Locating a crystal with a given maximum zone-centre phonon frequency without LO shift among crystals of space group P-3m1

Among 11 crystals of space group P-3m1, which one has a maximum zone-centre phonon frequency without LO shift of 577.9 cm⁻¹, to within 20.0 cm⁻¹? Each candidate is calculated in turn with PET-MAD-S 1.6, using UPET.

From previous calculations we already know the volume per atom of each candidate. These values are collected in the following table.

```
candidate   volume per atom (Å³)
Mg3P2                      19.39
Ge2SnTe2Se                 26.98
CuAu2Sn3                   21.48
Cs2NaI3                    48.35
Cs2NaBr3                   39.69
SrCaCu2P2                  19.47
SrAl2GaSi                  23.25
P3Se2S                     18.01
Zr4Mo2BN                   16.54
Cs2NaCl3                   34.44
W2MoO9                     13.65
```

In earlier results for crystals of space group P-3m1, crystals with a larger volume per atom have usually had a lower maximum zone-centre phonon frequency without LO shift. The search makes use of this trend.

Our first candidate, SrAl2GaSi, gives 352.7 cm⁻¹. The value lies below the target, and the next choice is therefore W2MoO9, with a smaller volume per atom of 13.65 Å³. Its result is 970.3 cm⁻¹. From a straight line through the two most recent results, we need a volume per atom of about 19.75 Å³. SrCaCu2P2, with 19.47 Å³, is the closest of the remaining candidates and gives 267.4 cm⁻¹. A straight line through the last two results puts the target at a volume per atom of about 16.90 Å³. Of the remaining candidates, Zr4Mo2BN comes nearest (16.54 Å³), and it gives 575.4 cm⁻¹. As this falls within the tolerance, the search ends with this crystal, after four runs in total.